### Candidates for a target bulk modulus among crystals of space group Fm-3m

The search covers 12 crystals of space group Fm-3m. Target: a bulk modulus of 186 GPa, tolerance 6 GPa. Each candidate is calculated separately with EAM in LAMMPS. Mean nearest-neighbour distance for each candidate, from earlier calculations:

| candidate | mean nearest-neighbour distance (Å) |
|---|---|
| Ni7Au | 2.5434 |
| TaFe3 | 2.5037 |
| NiAu7 | 2.8470 |
| Fe3W | 2.5161 |
| Cu7Au | 2.6054 |
| Mg7Zr | 3.1404 |
| NiW3 | 2.6969 |
| AlAg7 | 2.8838 |
| AlPd7 | 2.7640 |
| FeMo3 | 2.6708 |
| Ti3Mo | 2.8153 |
| Fe3Pd | 2.5221 |

Guide for crystals of space group Fm-3m: a larger mean nearest-neighbour distance mostly means a lower bulk modulus, according to earlier results.

1. The search starts with Cu7Au, which gives 110 GPa.
2. The last value is too low. Moving to a smaller mean nearest-neighbour distance, the next candidate is TaFe3, with 2.5037 Å. It gives 219 GPa.
3. Joining the last two results by a straight line gives a mean nearest-neighbour distance of roughly 2.5345 Å for the target. The closest candidate left is Ni7Au, with 2.5434 Å. It gives 168 GPa.
4. A straight line through the last two results places the target at a mean nearest-neighbour distance of about 2.5294 Å. Of the remaining candidates, Fe3Pd is nearest, at 2.5221 Å, and gives 183 GPa.

This is the crystal sought, and the search ends.